Among 15 crystals of two elements, the aim is to find one whose transverse speed of sound is 1.61 km/s, within 0.10 km/s. Each candidate is calculated in turn with MACE-MPA-0 using MACE. Earlier calculations provide the volume per atom for all candidates, shown in the table.

```
candidate            volume per atom (Å³)
Nb2Ni (I4/mcm)                     16.003
SiGe7 (P-43m)                      22.884
SnS (rock salt)                    25.142
Si9Ge (I-4)                        20.705
V7Ir (I4/mmm)                      13.483
InAs (wurtzite)                    29.736
Ge3Sn (P-4m2)                      26.062
Co3Cu (Pmmm)                       11.218
VCo3 (I4/mmm)                      11.069
CsZn2 (cubic Laves)                31.024
RuGe (CsCl type)                   13.840
NbZn2 (cubic Laves)                15.176
CrSi2 (I4/mmm)                     11.845
Ni5Pd2 (Immm)                      12.288
TaP4 (P4/mmm)                      16.762
```

Earlier results for crystals of two elements show that those with a larger volume per atom mostly have a lower transverse speed of sound. This guides the choice of the next candidate.

Starting with Si9Ge, the transverse speed of sound comes out at 4.29 km/s. The result is above the target. The next candidate, CsZn2, has a larger volume per atom of 31.024 Å³ and gives 1.08 km/s. A straight line through the last two results puts the target at a volume per atom of about 29.320 Å³. Among the crystals left, InAs comes nearest, at 29.736 Å³, and gives 2.05 km/s. The search ended without a match. Judging by the results so far and the rule that guided the search, the wanted crystal should have a volume per atom between 29.736 Å³ and 31.024 Å³, but none of the untried candidates falls in that range. The closest result was that of InAs, at 2.05 km/s.